# Tuning the band gap of SiGeN2O (P2_1) by thickness of a film with (001) faces

Aim: the thickness of a film with (001) faces that brings the band gap of SiGeN2O (P2_1) to 2.79 eV, within 0.01 eV. Method: PBEsol in GPAW. The set of settings I can compute is fixed to 4.8, 9.6, 14.4 and 19.2 Å, and no other setting can be checked.

The first run, at 4.8 Å, gives 2.51 eV.

The first run, at the extreme end of the available settings, gave a result that was too low, so only the settings on one side of it remain. I continue with 9.6 Å, which gives 2.70 eV.

The last change was correct in direction but insufficient. The run at 14.4 Å gives 2.79 eV.

That meets the target of 2.79 eV within the tolerance, and the search ends after three runs.